Among 13 crystals of space group R3m, which one has a band gap equal to 4.08 eV, to within 0.20 eV? We answer this by calculating the band gap of candidates in turn, using PBEsol in SIESTA 5.4.2.

From earlier calculations, the mean nearest-neighbour distance of each candidate is already known, as listed below.

\begin{tabular}{lr}
\hline
candidate & mean nearest-neighbour distance (Å) \\
\hline
Al2O3 & 1.8707 \\
Mg3Cd2Se2S3 & 2.5170 \\
MgZn4PbS6 & 2.3980 \\
NaNbO3 & 2.0436 \\
AuSbTe2 & 2.8977 \\
GaInGeO4 & 2.0412 \\
LiHO & 1.3097 \\
AlIn3P4 & 2.4857 \\
NiCuTeSe & 2.5268 \\
Cd2TeS & 2.6259 \\
AlInO3 & 1.9474 \\
CrAgS2 & 2.3804 \\
Mg2Ag2CO & 2.2330 \\
\hline
\end{tabular}

Previous results for crystals of space group R3m suggest that a larger mean nearest-neighbour distance generally accompanies a smaller band gap. The choice of candidate is guided by this.

The first candidate is AlInO3, whose band gap comes out at 2.04 eV. Since the value is too low, we choose LiHO, with a smaller mean nearest-neighbour distance of 1.3097 Å, and obtain 4.64 eV. Too high, so a larger mean nearest-neighbour distance is wanted. We take Al2O3 (1.8707 Å), which yields 4.04 eV. This is the crystal that meets the target of 4.08 eV, and we stop after three runs.